Search for the pressure that gives Si5GeN8 (R-3m) a target minimum direct gap

The question is at which pressure the minimum direct gap of Si5GeN8 (R-3m) reaches 2.38 eV, within 0.01 eV. Calculations with PBEsol in VASP answer it. The set of accessible settings is limited to 0, 3, 6, 9 and 12 GPa.

The first run is made at 0 GPa. It gives 2.33 eV. Step one took the extreme setting. The value came out too low. This leaves settings on a single side. 3 GPa is chosen next. The result is 2.38 eV. This lies within the tolerance. The search ends after two runs.